The biaxial strain in the (0001) plane required for a given mean nearest-neighbour distance of Y2C (R-3m)

The aim is to establish the biaxial strain in the (0001) plane for which the mean nearest-neighbour distance of Y2C (R-3m) lies within 0.002 Å of 2.440 Å. To this end, runs at several settings were made with PET-MAD-S 1.6 in UPET. The available settings are restricted to -3, -2, -1 and 0 %, and no intermediate values can be computed.

At 0 %, the starting point, the result is 2.479 Å.

At this stage the result is too high. It is known that stretching a crystal usually moves its atoms apart, and the search therefore moves to -1 %, where the value is 2.466 Å.

A linear estimate from the last two results places the target near -3.0 %. The run is therefore made at -3 %, the closest setting available, and yields 2.440 Å.

This value lies within the tolerance, so no further runs are needed.